# TiNbAl5Cu (P4/mmm): finding the right biaxial strain in the (001) plane for a target strain normal to the plane

We want the strain normal to the plane of TiNbAl5Cu (P4/mmm) at -1.1 %, within 0.1 %, and need the biaxial strain in the (001) plane that gets us there. Method: PET-MAD-S 1.6, program: UPET. The available settings are limited to -2, -1, +1 and +2 %, and the answer must be sought among these.

At +1 % the first run comes out at -0.6 %.
With the value too high and knowing that a crystal that is stretched in a plane usually gets thinner across it, we step over to +2 %. That run gives -1.1 %.
+2 % does it, with -1.1 %. That is two runs in total.